Tuning the lattice parameter a of Mg2SiSnN4 (C2) by pressure

We look for the pressure at which the lattice parameter a of Mg2SiSnN4 (C2) reaches 9.93 Å, within 0.01 Å, using PBE in VASP 6.6.1. The available settings are 0, 4, 8, 12 and 16 GPa, and runs are limited to these.

Starting at 4 GPa, the calculation yields 10.05 Å.

So far the result is too high. Given that pressure usually shortens the lattice parameters, 12 GPa is the natural next step, and it gives 9.90 Å.

Next comes 8 GPa, between 4 GPa and 12 GPa, where the target lies. It gives 9.97 Å.

Among the available settings, none meets 9.93 Å within the tolerance. The two neighbours 8 GPa and 12 GPa enclose it, with 12 GPa closest at 9.90 Å. Linear interpolation between their results gives about 10.3 GPa.